## Biaxial strain in the (001) plane as a means to set the mean nearest-neighbour distance of PdIrSi2 (Pmn2_1)

Using Quantum ESPRESSO with PBEsol, we search for the biaxial strain in the (001) plane that brings the mean nearest-neighbour distance of PdIrSi2 (Pmn2_1) to 2.3824 Å within 0.0010 Å. The accessible settings are restricted to -3, -1.5, 0, +1.5 and +3 %.

The run at 0 % returns 2.3938 Å.

Because stretching a crystal usually moves its atoms apart, a value that is too high points to -3 %. It gives 2.3824 Å. After two runs, the result at -3 %, 2.3824 Å, matches the target.